Objective: identify which of 13 crystals of space group Cm has a maximum zone-centre phonon frequency without LO shift of 256 cm⁻¹, within 20 cm⁻¹. The maximum zone-centre phonon frequency without LO shift is calculated for one candidate at a time with PET-OMat-S in UPET.

Each candidate is listed with its mean atomic mass, which does not need to be calculated.

```json
[
  {"candidate": "Sc3AlGa2N6", "mean atomic mass (u)": 32.11},
  {"candidate": "Ge2SnTe2Se", "mean atomic mass (u)": 99.69},
  {"candidate": "Si4Ge5Pb", "mean atomic mass (u)": 68.27},
  {"candidate": "Al5Ru3Mo3", "mean atomic mass (u)": 66.00},
  {"candidate": "Ni2SiGe", "mean atomic mass (u)": 54.53},
  {"candidate": "Al2In4Sb3P3", "mean atomic mass (u)": 80.95},
  {"candidate": "Al3Ga3P2N4", "mean atomic mass (u)": 34.01},
  {"candidate": "HfNbAs4", "mean atomic mass (u)": 95.18},
  {"candidate": "Ba4Y2ScSbSe10", "mean atomic mass (u)": 93.53},
  {"candidate": "AlIn3Bi2As2", "mean atomic mass (u)": 117.41},
  {"candidate": "Al5Ni2Cu2Ir", "mean atomic mass (u)": 57.16},
  {"candidate": "AlIn2As2P", "mean atomic mass (u)": 72.91},
  {"candidate": "Al4Cu4PdSn", "mean atomic mass (u)": 58.72}
]
```

In earlier results for crystals of space group Cm, crystals with a higher mean atomic mass mostly had a lower maximum zone-centre phonon frequency without LO shift, and this is used to direct the search.

The first candidate is Al3Ga3P2N4. Its maximum zone-centre phonon frequency without LO shift is 628 cm⁻¹. To lower the result, HfNbAs4 is chosen, whose mean atomic mass is higher (95.18 u). Its value is 243 cm⁻¹. This crystal is the one sought, and the search ends.